# Search over pressure for a target lattice parameter a of MoAsBr (R3m)

I wanted to find the pressure at which the lattice parameter a of MoAsBr (R3m) reaches 3.2478 Å, within 0.0010 Å, using PBE+D3(BJ) calculations in VASP. Only the settings 0, 0.5, 1 and 2 GPa are open to me for calculations.

I started at 0.5 GPa and obtained 3.2534 Å.

So far the result is too high. It is known that pressure usually shortens the lattice parameters. On that basis I continued with 2 GPa, which gave 3.2367 Å.

The linear estimate from the two latest runs is 1.00 GPa. Taking the nearest setting, 1 GPa, I obtained 3.2477 Å.

The result lies within the tolerance of the target, so no further runs are needed.